# Which of the crystals of two elements reaches a chosen band gap

The task is to find, among 14 crystals of two elements, a crystal with a band gap of 1.3 eV within 0.2 eV. We use LDA in GPAW with local orbitals and treat the candidates one by one. The geometries rest on PBE+D3(BJ), with which we relax each crystal before the calculations reported here.

Each candidate comes with a known mean atomic mass, listed here.

```
candidate   structure  mean atomic mass (u)
ZrTe2       CdI2 type                   115
HfO2        CdI2 type                    70
ZrSe2       CdI2 type                    83
ZrI4             P2/c                   120
WSe2         P6_3/mmc                   114
MoTe2          P2_1/m                   117
GaS          P6_3/mmc                    51
SF4        P2_12_12_1                    22
HC              P-3m1                     7
WS3           P-42_1m                    70
NbSe2        P6_3/mmc                    84
PtSe2       CdI2 type                   118
GaSe            P-6m2                    74
TaSe2        P6_3/mmc                   113
```

The choice of the next candidate follows a trend seen in earlier results for crystals of two elements: a higher mean atomic mass mostly comes with a smaller band gap.

A first calculation, for GaSe, returns 0.6 eV.

Too low a value calls for a lower mean atomic mass. With 51 u, GaS fits, and its calculation yields 1.4 eV.

The crystal therefore satisfies the condition, and the search stops here.